**Finding a target Young's modulus among crystals that contain gallium**

Among 13 crystals that contain gallium, I searched for a Young's modulus of 196 GPa within 10 GPa, running PET-OMat-S+D3(BJ) in UPET 0.3.1 for one candidate at a time.

The table lists the volume per atom for each candidate, from previous calculations.

<table>
<tr><th>candidate</th><th>structure</th><th>volume per atom (Å³)</th></tr>
<tr><td>Al2GaSbP2</td><td>P3m1</td><td>22.904</td></tr>
<tr><td>Ga3SbAsP</td><td>Imm2</td><td>23.836</td></tr>
<tr><td>Ga5InBi3As3</td><td>P3m1</td><td>28.488</td></tr>
<tr><td>YGa2InN4</td><td>I-4</td><td>13.956</td></tr>
<tr><td>AlGa2As3</td><td>Cm</td><td>22.887</td></tr>
<tr><td>AlGa3In4N8</td><td>Pm</td><td>13.405</td></tr>
<tr><td>Sc3GaIn2N6</td><td>C2</td><td>11.475</td></tr>
<tr><td>Ga4In4Se5S3</td><td>P3m1</td><td>25.728</td></tr>
<tr><td>Ga4TeSe2S</td><td>P2/m</td><td>25.174</td></tr>
<tr><td>Ga2In3Sb2As3</td><td>R3m</td><td>28.727</td></tr>
<tr><td>Ga2AsP</td><td>Cm</td><td>21.501</td></tr>
<tr><td>Al3Ga3Sb3As2P</td><td>P31c</td><td>25.200</td></tr>
<tr><td>Al3Ga4InN8</td><td>R-3m</td><td>9.495</td></tr>
</table>

Previous results for crystals that contain gallium say that a larger volume per atom mostly means a lower Young's modulus, at least within this group. The search relies on that.

I started with Ga3SbAsP. Result: 91 GPa. Too low. Moving to a smaller volume per atom, I ran YGa2InN4 (volume per atom 13.956 Å³) and got 135 GPa. Too low, so next a crystal with a smaller volume per atom: Sc3GaIn2N6 (11.475 Å³), which gives 281 GPa. Fitting a line through the last two results gives a volume per atom of roughly 12.919 Å³. Of the remaining crystals, AlGa3In4N8 comes closest with 13.405 Å³, and gives 191 GPa. That is close enough to 196 GPa to be within the tolerance, so this crystal is the one sought.